**Finding the biaxial strain in the (0001) plane that gives BiFeO3 (R3c) the wanted volume per atom**

The question is at which biaxial strain in the (0001) plane the volume per atom of BiFeO3 (R3c) reaches 12.011 Å³, within 0.020 Å³. I answered it with PBEsol calculations in VASP. Keep in mind that runs are only possible at -0.75, 0, +0.75 and +1.5 %, so the answer has to be one of those settings.

First run: 0 %, giving 12.100 Å³. The current value is too high, and stretching a crystal usually gives it more volume. That makes −0.75 % the sensible next step. It gave 11.999 Å³. Good enough, as it's inside the tolerance, and the search ends there.